Among 14 crystals of three elements, which has a volume per atom of 12.8 Å³, within 0.7 Å³? To find out, we calculated the volume per atom of one candidate at a time with CHGNet 0.3.0 in the chgnet package. The mean atomic mass of every candidate is known in advance and is listed below.

| candidate | mean atomic mass (u) |
|---|---|
| ZnGeO3 (R-3) | 37.20 |
| ZrTiN2 (P4/mmm) | 41.78 |
| ZrHfC2 (P4/mmm) | 73.43 |
| CaRuO3 (Pnma) | 37.83 |
| Sr2IrO4 (I4/mmm) | 61.64 |
| ZrSnO4 (Pmn2_1) | 45.66 |
| KMnBi (P4/nmm) | 101.01 |
| SrZrO3 (Imma) | 45.37 |
| HfTiSi2 (Pmc2_1) | 70.63 |
| TaNbN2 (C2/m) | 75.47 |
| Sr2HfO4 (I4/mmm) | 59.68 |
| MgMnO3 (cubic perovskite) | 25.45 |
| TlSbO3 (R-3) | 74.83 |
| AlIn3As4 (P-43m) | 83.89 |

Among crystals of three elements, a higher mean atomic mass mostly goes with a larger volume per atom, according to earlier results. This guides which candidate to try next.

Starting with HfTiSi2, we obtain a volume per atom of 16.2 Å³. This is too high, so the next candidate should have a lower mean atomic mass. We chose Sr2HfO4, with a mean atomic mass of 59.68 u, which gives 15.5 Å³. This is above the target, so we turned to ZrSnO4, whose mean atomic mass of 45.66 u is lower. Its result is 13.0 Å³. That matches the target of 12.8 Å³, so this is the crystal sought, found after three runs.